## Control of the shear strain between [11-20] and [0001] to set the Fermi velocity of TaWC2 (R-3m)

Calculations with LDA (SIESTA 5.4.2) are used to find the shear strain between [11-20] and [0001] that brings the Fermi velocity of TaWC2 (R-3m) to 7.489 ×10⁵ m/s, within 0.004 ×10⁵ m/s. Calculations are available only at the following settings: 0, +1.12, +2.25 and +3.38 %.

The first run, at +3.38 %, gives 7.456 ×10⁵ m/s.
With the first result, obtained at the end of the range, lying below the target, the remaining candidates all lie on one side. +1.12 % follows and yields 7.523 ×10⁵ m/s.
Taking the last two results as linear gives about +2.3 % for the target. The nearest available setting is +2.25 %, with 7.491 ×10⁵ m/s.
The target of 7.489 ×10⁵ m/s is thus reached within tolerance after three runs.